Task: find the pressure that brings the volume per atom of Ca3Au8 (Im-3m) to 21.368 Å³ (tolerance 0.070 Å³). Method: PBEsol, program: GPAW. Only the following settings are available for calculation: 0, 1.5, 3, 4.5 and 6 GPa.

The search begins at 4.5 GPa, where the value is 20.687 Å³.

The last result is too low, and pressure lowers the volume per atom. Accordingly, 1.5 GPa is tried next. It yields 21.396 Å³. The tolerance is met, so no further run is needed.